A search for a target volume per atom of K2ReBr6 (Fm-3m) by adjusting the biaxial strain in the (111) plane

For K2ReBr6 (Fm-3m), the biaxial strain in the (111) plane is varied until the volume per atom reaches 33.125 Å³ within 0.090 Å³, with each run calculated by PBE in VASP. The choice is limited to -2, -1, 0, +1 and +2 %, because runs were possible only at these settings.

A first run at 0 % results in 33.524 Å³. Up to this point the value was too high. It is known that stretching a crystal usually gives it more volume, so the search moved to -1 % and obtained 33.091 Å³. The result lies close enough to 33.125 Å³ to count as a match, and the search stopped here.